We looked for the biaxial strain in the (001) plane that brings the density of TiSiN2O (P2_1) to 2.877 g/cm³ (tolerance 0.005 g/cm³), calculating with LDA in VASP. We can carry out calculations at 0, +1.5, +3 and +4.5 %, and at no other settings.

The run at +1.5 % comes out at 2.836 g/cm³. So far the result is too low, and stretching a crystal usually lowers its density. That points to 0 %, which gives 2.877 g/cm³. That falls within the tolerance, which ends the search after two runs.